For Sc3InN4 (C2/m), the pressure is sought at which the lattice parameter b equals 3.2219 Å to within 0.0020 Å. The runs are done with PBE in VASP 6.6.1. Runs are available only at 0, 1.5, 3, 4.5 and 6 GPa.

The first run, at 0 GPa, gives 3.2390 Å. It is known that pressure usually shortens the lattice parameters. The value so far being too high, 1.5 GPa was chosen next and gave 3.2308 Å. A straight line through the last two runs reaches the target at about 3.1 GPa. The nearest available setting, 3 GPa, gives 3.2229 Å. This is within the tolerance. The search ends after three runs.

The runs described above are collected below in chronological order.

| pressure (GPa) | b (Å) |
|---|---|
| 0 | 3.2390 |
| 1.5 | 3.2308 |
| 3 | 3.2229 |